Which of 11 crystals that contain oxygen has a band gap of 4.0 eV, within 0.1 eV? To answer this, vdW-DF calculations are run in SIESTA 5.4.2 on one candidate after another.

For each candidate, the formation energy is already known from earlier calculations. These values are listed below.

```
candidate     structure  formation energy (eV/atom)
ZnO            P4_2/mnm                      −1.671
Zr3HfO8           P-4m2                      −3.658
ZnO           rock salt                      −1.583
ZrPb2O4          I4/mmm                      −2.314
MgO           rock salt                      −2.947
NaReO4         I4_1/amd                      −2.089
VWO5                 Cc                      −2.419
Mg2ZrTiO6         Fm-3m                      −2.769
Ba3WO6            Fm-3m                      −2.912
HfWO5              I4mm                      −2.772
Ba2SrHfTi2O9       Cmmm                      −3.505
```

Earlier results suggest a useful rule for crystals that contain oxygen: where the formation energy is higher, the band gap is mostly smaller. The search followed this rule in choosing candidates.

Starting with VWO5, the calculated band gap is 0.2 eV. This is too low, so a crystal with a lower formation energy is tried next: Zr3HfO8, whose formation energy is −3.658 eV/atom. It gives 4.0 eV. The result agrees with the target of 4.0 eV within the tolerance, and the search among the crystals ends here.